# Screening crystals of space group R-3m by mean nearest-neighbour distance

Which crystal, of 17 crystals of space group R-3m, reaches a mean nearest-neighbour distance of 2.9825 Å, within 0.0400 Å? Candidates are calculated singly with MACE-MPA-0 in MACE 0.3.16. The table lists the known mean atomic mass for each candidate.

```
candidate,mean atomic mass (u)
ZnPb3Se4,125
Hf3C2,112
SiGeO4,27
NaNbO2,37
Fe2Co4SiSb,62
Ga2CO,42
AlIn3Cd2O8,52
Al4Ge,36
CoNi3Si8,38
Hf2Al3Ni,83
ZrTaC2,74
Bi,209
Mg4MnO5,23
Zr3Hf2O10,53
Co2NiRh,70
CdSnTe2,122
Sc5Al2N7,27
```

For crystals of space group R-3m, earlier results link a higher mean atomic mass to a larger mean nearest-neighbour distance in most cases, which helps pick the next candidate.

The first candidate is Ga2CO, with a mean nearest-neighbour distance of 2.1572 Å. The result falls short of the target, so a crystal with a higher mean atomic mass follows. ZnPb3Se4, with 125 u, gives 2.9678 Å. This crystal meets the target of 2.9825 Å, and the search ends after two runs.